The aim was to find the biaxial strain in the (001) plane that brings the strain normal to the plane of ZnIn2Se4 (I-4) to −1.8 %, within 0.2 %. The calculations used PBE in the unnamed code. The calculations are limited to -2, -1, +1 and +2 %.

At +1 %, the first calculation gave −1.0 %.

So far the result is too high. It is known that a crystal that is stretched in a plane usually gets thinner across it. The search therefore moves to +2 %. There the value is −1.9 %.

This lies within the tolerance of the target value. No further runs are needed.

An interpolation between the runs places the exact value of −1.8 % at about +1.89 %.